Question: which of 9 crystals that contain beryllium has a shear modulus of 23.82 GPa, within 0.40 GPa? The shear modulus is calculated for one candidate at a time with SevenNet-l3i5 in SevenNet 0.13.0. Known formation energy per candidate, taken from previous calculations:

```json
[
  {"candidate": "KBe2BH2O3", "structure": "R32", "formation energy (eV/atom)": -1.754},
  {"candidate": "BeCdSeS", "structure": "Pmm2", "formation energy (eV/atom)": -0.714},
  {"candidate": "ZnBe2CdTeSe3", "structure": "Pmm2", "formation energy (eV/atom)": -0.613},
  {"candidate": "Zn2Be2TeSe3", "structure": "Pmm2", "formation energy (eV/atom)": -0.650},
  {"candidate": "Zn6Be2TeSeS6", "structure": "Pm", "formation energy (eV/atom)": -0.722},
  {"candidate": "KBe2BCl2O3", "structure": "R32", "formation energy (eV/atom)": -2.379},
  {"candidate": "MnBe3Se4", "structure": "P-43m", "formation energy (eV/atom)": -0.683},
  {"candidate": "MgBePb2As4", "structure": "I-4", "formation energy (eV/atom)": -0.089},
  {"candidate": "Be2Hg2SeS3", "structure": "P3m1", "formation energy (eV/atom)": -0.418}
]
```

Earlier results for crystals that contain beryllium show that a higher formation energy mostly goes with a lower shear modulus. This guides the choice of the next candidate.

The first candidate, KBe2BH2O3, gives 35.81 GPa. Since the value is above the target, ZnBe2CdTeSe3 follows, with its higher formation energy of −0.613 eV/atom. It gives 23.50 GPa. The target was 23.82 GPa, and this crystal meets it. Search stopped after two runs.